The question is at which pressure the lattice parameter c of Ti2AlAuO6 (P4/mmm) reaches 7.5199 Å, within 0.0050 Å. We answer it with PBEsol calculations in the unnamed plane-wave code. Any run has to use one of 0, 3, 6, 9 and 12 GPa. Settings in between are not available.

The first run, at 0 GPa, gives 7.5644 Å. The value so far is too high. Since pressure usually shortens the lattice parameters, the next setting to try is 3 GPa, and it gives 7.5339 Å. Good direction, not there yet. Going further to 9 GPa gives 7.4827 Å. Drawing a line through the last two points puts the target near 4.6 GPa. We take 6 GPa, the closest option, and get 7.5071 Å. The target 7.5199 Å falls between the results for 3 GPa and 6 GPa, which sit next to each other in the list of settings. Both miss the tolerance. The best we can do is 6 GPa, with 7.5071 Å. Interpolating linearly, the target would be hit at about 4.6 GPa.